# Selecting from crystals that contain tellurium by transverse speed of sound

Among 10 crystals that contain tellurium, we want one with a transverse speed of sound of 2.09 km/s, give or take 0.03 km/s. The calculations use Stillinger-Weber in LAMMPS and treat one candidate per run.

We start from the volume per atom of the candidates, taken from earlier calculations and collected in the table below.

| candidate | structure | volume per atom (Å³) |
|---|---|---|
| Zn4TeSeS2 | P3m1 | 22.91 |
| Zn3CdTeS3 | P3m1 | 23.30 |
| Zn6TeS5 | P3m1 | 21.49 |
| Zn3HgTe2Se2 | Pm | 26.65 |
| Zn2CdHg3Te6 | P1 | 31.87 |
| Cd4Te2SeS | P3m1 | 29.93 |
| Zn5CdTe3Se3 | Cm | 26.38 |
| Zn2CdTe2Se | I-4m2 | 28.13 |
| Cd4Te3S | P-43m | 31.52 |
| Cd2HgTeSeS | C2 | 28.63 |

The search is guided by a trend seen in earlier results for crystals that contain tellurium. Those with a larger volume per atom mostly have a lower transverse speed of sound.

For the first candidate, Zn3CdTeS3, the calculation gives 2.84 km/s.

That is too high, so the next candidate has a larger volume per atom: Cd4Te2SeS, with 29.93 Å³. It gives 2.11 km/s.

This is the crystal the search was looking for.